# Selecting from crystals that contain molybdenum by Debye temperature

Among 8 crystals that contain molybdenum, one with a Debye temperature of 610.61 K is sought. The tolerance is 10.00 K. Candidates are calculated one after another with r2SCAN in the unnamed plane-wave code. The following table gives the mean nearest-neighbour distance of each candidate. The values come from earlier calculations.

```
candidate,structure,mean nearest-neighbour distance (Å)
W3Mo,Fm-3m,2.740
VMoN2,P-6m2,2.103
WMo,CsCl type,2.736
WMoN2,P-6m2,2.169
WMo,P4/mmm,2.735
NbMo,CsCl type,2.788
WMo3,Fm-3m,2.733
NbMoN2,P-6m2,2.195
```

The choice of candidates is guided by earlier results. For crystals that contain molybdenum, those with a larger mean nearest-neighbour distance mostly have a lower Debye temperature. The first candidate is W3Mo. Its Debye temperature comes out as 395.93 K. Too low a value calls for a smaller mean nearest-neighbour distance. The next candidate is NbMoN2, at 2.195 Å. The result is 721.99 K. This result is too high. A crystal with a larger mean nearest-neighbour distance is therefore next. This is WMo3, with a mean nearest-neighbour distance of 2.733 Å. It gives 437.54 K. This search found no crystal that meets the target of 610.61 K. After three runs, the expected mean nearest-neighbour distance lies between 2.195 Å and 2.733 Å. None of the candidates not yet tried has a value there. The closest result came from NbMoN2, at 721.99 K.